This search looks for the biaxial strain in the (0001) plane that brings the density of NiPtRu2 (P3m1) to 14.664 g/cm³. A deviation of up to 0.010 g/cm³ is accepted. All runs use PET-OMAD-S in UPET 0.3.1. The set of possible settings was limited to -1.5, -1, -0.5 and 0 %.

At 0 %, the calculation yields 14.400 g/cm³. The value obtained so far is too low. Since stretching a crystal usually lowers its density, the search moves to -1 %. This run gives 14.577 g/cm³. The last two runs suggest, on a straight line, a setting of about -1.49 %. The closest available choice is -1.5 %, which gives 14.670 g/cm³. The result is within the tolerance. No further runs are needed.